At which thickness of a film with (100) faces does the minimum direct gap of SrO2 (Cmcm) come to 1.981 eV, within 0.006 eV? I tried to answer this with EV93 calculations in VASP 6.6.1. All structures were first relaxed with HSE06, and the calculations start from those. The settings available to me were limited to 5.2, 7.7, 10.3 and 12.9 Å.

The first calculation, at 10.3 Å, comes out at 1.964 eV. Too low, but a single run does not show which way the value moves. A second run at 7.7 Å gives 1.951 eV. That made things worse, so the next run is at 12.9 Å, on the opposite side. It gives 1.978 eV. That result lies within the tolerance, so three runs were all it took.